This search asks which of 13 crystals of two elements reaches a maximum zone-centre phonon frequency without LO shift of 215.26 cm⁻¹, within 20.00 cm⁻¹. We use MACE-MPA-0 in MACE 0.3.16 and calculate one candidate at a time. Here are the candidates with their mean atomic mass, which is known in advance.

\begin{tabular}{lr}
\hline
candidate & mean atomic mass (u) \\
\hline
Gd2O3 (P-3m1) & 72.50 \\
LiH (P6\_3/mmc) & 3.97 \\
Cr3Ge (Pm-3n) & 57.15 \\
AlB2 (P6/mmm) & 16.20 \\
PdSb (NiAs type) & 114.09 \\
ReB4 (Immm) & 45.89 \\
Ge2O3 (P2\_1/c) & 38.65 \\
ZnO (wurtzite) & 40.69 \\
InAg (CsCl type) & 111.34 \\
Zn3Au (Cu3Au type) & 98.28 \\
Sn5Sb (Cm) & 119.22 \\
TiGe (zinc blende) & 60.25 \\
InNi2 (C2/m) & 77.40 \\
\hline
\end{tabular}

Our choice was guided by earlier results for crystals of two elements, which show that those with a higher mean atomic mass mostly have a lower maximum zone-centre phonon frequency without LO shift.

We start with Ge2O3. Its maximum zone-centre phonon frequency without LO shift is 603.42 cm⁻¹.

That lies above the target, so we move to Zn3Au, which has a higher mean atomic mass of 98.28 u. The calculation gives 147.00 cm⁻¹.

A straight line through the last two results puts the target at a mean atomic mass of about 89.36 u. Of the candidates left, InNi2 comes nearest, with 77.40 u, and it gives 213.71 cm⁻¹.

With this result the crystal meets the requirement, and the search stops.